For ScAlO3 (R3c), we search for the strain along [0001] under uniaxial stress that gives a band gap of 4.605 eV, within 0.010 eV. Each run uses RPBE in SIESTA 5.4.2. We can run the calculations only at -3.6, -2.4, -1.2 and 0 %.

Our first run uses 0 % and returns 4.638 eV. We begin at the edge of the range and get a value that is too high. This leaves one direction open, so we continue with -1.2 % and obtain 4.581 eV. Between -1.2 % and 0 % there is no further setting to try, and neither result falls within the tolerance of the target. The best we have is -1.2 %, which gives 4.581 eV. Interpolating linearly, 4.605 eV would lie at about -0.7 %.